Here it is shown how the pressure can be found at which the volume per atom of ScAlBi2O6 (P4/mmm) equals 11.755 Å³ to within 0.020 Å³. Each run is a calculation with PBEsol in VASP 6.6.1. Calculations can be run only at the following settings: 0, 1.5, 3 and 6 GPa.

To begin with, a calculation is made at 0 GPa. It gives 11.842 Å³.

So far the result is too high. It is known that pressure lowers the volume per atom. Accordingly, 1.5 GPa is tried next, and 11.745 Å³ is obtained.

The difference from the target, 11.755 Å³, is now within the tolerance, so the search can be ended.